### Screening crystals of space group Ima2 for a target density of states near the Fermi level

8 crystals of space group Ima2 are candidates. Goal: density of states near the Fermi level 1.00 states/eV per atom within 0.02 states/eV per atom. The density of states near the Fermi level of each is computed in turn with r2SCAN in the unnamed code. Volume per atom from earlier calculations, by candidate:

```
candidate	volume per atom (Å³)
HfMoSi	16.29
TiCoMo	13.98
NbCoMo	14.61
HfWSi	16.22
HfNbSi	17.31
HfTaSi	17.13
ZrTaSi	17.53
InSbTeSe	31.80
```

For crystals of space group Ima2, earlier results indicate that densities of states near the Fermi level mostly fall as volumes per atom rise. Candidates are chosen accordingly.

HfWSi is calculated first: 0.48 states/eV per atom. The value is too low. TiCoMo, with a smaller volume per atom of 13.98 Å³, comes next and gives 0.99 states/eV per atom. This crystal matches the target of 1.00 states/eV per atom. The search ends after two runs.